**Tuning the mean nearest-neighbour distance of AlAgO2 (P6_3/mmc) by biaxial strain in the (11-20) plane**

Goal: a mean nearest-neighbour distance of 1.966 Å for AlAgO2 (P6_3/mmc), within 0.002 Å, set by biaxial strain in the (11-20) plane. All runs are PBEsol calculations in the unnamed code. The available settings are limited to -1.5, -0.75, 0, +0.75 and +1.5 %. No other values can be run.

At 0 %, the result is 1.962 Å. Stretching a crystal usually moves its atoms apart. As the value is too low, +1.5 % is the next setting to try. It gives 1.973 Å. A linear estimate from the last two runs puts the target at about +0.55 %. The run at +0.75 %, the closest setting, gives 1.967 Å. The result lies within the tolerance, and no further runs are needed.